Goal: find, among 11 crystals of space group R-3m, a crystal with a volume per atom of 21.159 Å³, within 1.000 Å³. We run PBE in VASP on one candidate at a time.

We already have the mean atomic mass for every candidate, listed below.

| candidate | mean atomic mass (u) |
|---|---|
| Al4In | 44.55 |
| SrSm | 118.99 |
| YFe2Co | 64.88 |
| BaMnO2 | 56.07 |
| W3Mo | 161.87 |
| YSc2In2N5 | 47.85 |
| ZrTi4N5 | 35.27 |
| BaPbI2F2 | 106.05 |
| B4C3 | 11.32 |
| La2Al3Ru | 76.64 |
| Ga4C3 | 44.99 |

Here's a helpful pattern: among crystals of space group R-3m, the mean atomic mass and the volume per atom tend to rise together. A higher mean atomic mass mostly means a larger volume per atom. Our first calculation is for YSc2In2N5, and it gives 12.758 Å³. Since the result is below the target, we pick La2Al3Ru with its higher mean atomic mass of 76.64 u. That gives 20.971 Å³. So this is the crystal we were looking for.